Locating the pressure at which BaSrTi2O6 (Pm) attains a target density

This study identifies, by calculation, the pressure required for the density of BaSrTi2O6 (Pm) to equal 5.681 g/cm³ within 0.010 g/cm³. All runs use PET-MAD-S 1.6 as implemented in UPET. Runs are available exclusively at 0, 1.5, 3 and 6 GPa, and no intermediate settings were examined.

An initial run at 1.5 GPa yields 5.619 g/cm³.

The result to date is too low. It is established that pressure raises the density, so the search continues with 3 GPa, for which a value of 5.682 g/cm³ is obtained. Agreement with 5.681 g/cm³ is thus achieved within the tolerance, concluding the search after two runs.